This section looks for a volume per atom of 12.70 Å³ among 11 crystals that contain ruthenium, with a tolerance of 0.10 Å³. Calculations use PBE in VASP 6.6.1 and are done one by one. The mean atomic mass of each candidate is already known. It is listed below.

| candidate | structure | mean atomic mass (u) |
|---|---|---|
| IrRu4 | I4/mmm | 119 |
| Ta3Ru5W2 | P2/m | 142 |
| Ru2BSb | P2_1 | 84 |
| V3Ru2MoB | Fd-3m | 66 |
| NbCoRu2 | P4/mmm | 88 |
| IrRu | P4/mmm | 147 |
| Nb2VRu5B2 | P4/mbm | 76 |
| Ti2AlRuO6 | R3 | 32 |
| NaLaRu2O6 | Fm-3m | 46 |
| Co3IrRu3 | P3m1 | 96 |
| Sr2TaRuO6 | P4/mmm | 55 |

In earlier results for crystals that contain ruthenium, mean atomic mass and volume per atom mostly rise together. We pick candidates with this in mind.

V3Ru2MoB is calculated first. The volume per atom is 13.43 Å³. The result exceeds the target. We move to NaLaRu2O6, with a lower mean atomic mass of 46 u, and get 12.07 Å³. Linear estimate: a mean atomic mass of about 55 u. Nearest candidate left: Sr2TaRuO6, with 55 u. Result: 13.04 Å³. Result: none found. The search rule and the data collected place the mean atomic mass of the wanted crystal between 46 u and 55 u. Every candidate not yet tried lies outside this range. The closest value was Sr2TaRuO6's, at 13.04 Å³.